**Finding the strain along [100] under uniaxial stress that gives CdGeP2 (I-42d) a chosen uniaxial stress**

For CdGeP2 (I-42d), we look for the strain along [100] under uniaxial stress at which the uniaxial stress equals −1.111 GPa within 0.100 GPa. Each run uses r2SCAN in VASP 6.6.1. We can run the calculation only at -1.5, -0.75, +0.75 and +1.5 %.

A first calculation at +1.5 % returns 1.132 GPa. The value so far is too high. Since more stretching needs more tensile stress, the next run moves to −0.75 %, which gives −0.554 GPa. A straight line through the two latest runs meets the target near −1.49 %. The closest setting on offer is −1.5 %. It returns −1.093 GPa. With this value inside the tolerance, the search stops. It takes three runs in all.